Which of 11 crystals that contain oxygen has a shear modulus of 123.0 GPa, within 4.0 GPa? The shear modulus is calculated for one candidate at a time, with PBEsol in VASP. For each candidate, the formation energy has already been calculated. These values are collected in the following table.

\begin{tabular}{lrr}
\hline
candidate & structure & formation energy (eV/atom) \\
\hline
Si3SnO8 & P2 & -2.44 \\
TiSiN2O & Cc & -1.80 \\
HfGeN2O & Cc & -1.36 \\
HfZn2O4 & spinel & -2.24 \\
SiO2 & I4\_1/amd & -2.76 \\
BiAsO4 & I4\_1/a & -1.39 \\
RuWO4 & Cmmm & -1.62 \\
HfSiGeSnO8 & Cmm2 & -2.39 \\
HfGeSn2O8 & P2/m & -2.21 \\
CaTaNO2 & P4/mmm & -2.38 \\
MgGeO3 & Pnma & -2.18 \\
\hline
\end{tabular}

Since earlier results for crystals that contain oxygen show that a higher formation energy mostly comes with a lower shear modulus, the candidates are chosen with this in mind. The calculation for HfGeN2O, the first candidate, yields 34.0 GPa. The result falls short of the target. The next candidate therefore has a lower formation energy: HfGeSn2O8 (-2.21 eV/atom), which gives 99.9 GPa. The last two results indicate, by a linear estimate, a formation energy of roughly -2.51 eV/atom. Among those left, Si3SnO8 with -2.44 eV/atom is nearest, and its result is 151.8 GPa. Since the value lies above the target, HfZn2O4 follows, with its higher formation energy of -2.24 eV/atom. It yields 47.4 GPa. A straight line through the last two results puts the target at a formation energy of about -2.38 eV/atom. Of the remaining candidates, CaTaNO2 comes nearest (-2.38 eV/atom), and it gives 121.8 GPa. CaTaNO2 meets the target with 121.8 GPa.